Search over biaxial strain in the (110) plane for a set density in Ba2TiSnO6 (Fm-3m)

This entry looks for the biaxial strain in the (110) plane at which Ba2TiSnO6 (Fm-3m) has a density of 6.280 g/cm³, within 0.010 g/cm³. The runs use PBE in VASP. No setting other than 0, +0.75, +1.5 and +2.25 % is open for a run.

The search starts at 0 %. The result there is 6.477 g/cm³.

The last result was too high. The choice of the next setting follows from the fact that stretching a crystal usually lowers its density. That setting is +1.5 %. It yields 6.343 g/cm³.

A linear estimate from the last two runs puts the target near +2.21 %. The run is made at +2.25 %, the closest available setting. The result is 6.277 g/cm³.

The search ends here, after three runs. The result is within the tolerance.